This search identifies, among 13 crystals of four elements, a crystal whose effective hole mass equals 2.534 mₑ within 0.070 mₑ, calculating one candidate at a time (revTPSS, VASP). All crystal structures had been relaxed with PBEsol prior to these calculations.

Previously calculated band gaps of the candidates are given below.

```json
[
  {"candidate": "Zn2Pb3Se2S3", "structure": "R3m", "band gap (eV)": 0.824},
  {"candidate": "SrTiAl2O6", "structure": "P4/mmm", "band gap (eV)": 0.404},
  {"candidate": "Sr2Ca2GeSn", "structure": "Pmn2_1", "band gap (eV)": 0.341},
  {"candidate": "AlGa2P2N", "structure": "I-4m2", "band gap (eV)": 0.681},
  {"candidate": "Mg3Zn2Se2S3", "structure": "R3m", "band gap (eV)": 2.265},
  {"candidate": "MgCdGe2P4", "structure": "I-4", "band gap (eV)": 1.502},
  {"candidate": "MgZnCd2O4", "structure": "Pm", "band gap (eV)": 0.509},
  {"candidate": "Ga2InAsP2", "structure": "Imm2", "band gap (eV)": 0.899},
  {"candidate": "SrMgSO", "structure": "R3m", "band gap (eV)": 2.372},
  {"candidate": "CuPb2BrO2", "structure": "R-3m", "band gap (eV)": 1.656},
  {"candidate": "AlGaIn2O6", "structure": "R3", "band gap (eV)": 2.205},
  {"candidate": "BaMgSO", "structure": "R3m", "band gap (eV)": 2.639},
  {"candidate": "Lu2AlGaO6", "structure": "C2/m", "band gap (eV)": 3.718}
]
```

The choice is guided by earlier results for crystals of four elements: those with a larger band gap mostly have a larger effective hole mass.

First, MgZnCd2O4 is calculated: 0.361 mₑ.

The value is too low. Lu2AlGaO6, with a larger band gap (3.718 eV), gives 2.518 mₑ.

This crystal is the one sought, and the search ends.